### Finding the share of In replaced by Al that gives In6As5P (Cm) a chosen lattice parameter a

This section searches for the share of In replaced by Al that gives In6As5P (Cm) a lattice parameter a of 7.217 Å, within 0.030 Å, using PBE in Quantum ESPRESSO 7.5. Only the settings 0, 33.3, 66.7, 83.3 and 100 % can be used for runs.

We start at 33.3 % and obtain 7.328 Å. The value is too high. With only one run we cannot tell the direction, so we try 0 % next and get 7.529 Å. Fitting a straight line to the last two runs places the target at about 52 %. We take 66.7 %, the nearest available setting, which yields 7.156 Å. The target of 7.217 Å lies between the results for 33.3 % and 66.7 %, which are neighbouring settings, but neither result is within the tolerance. The closer of the two is 66.7 %, with 7.156 Å. A straight line between the two results reaches the target at about 55 %.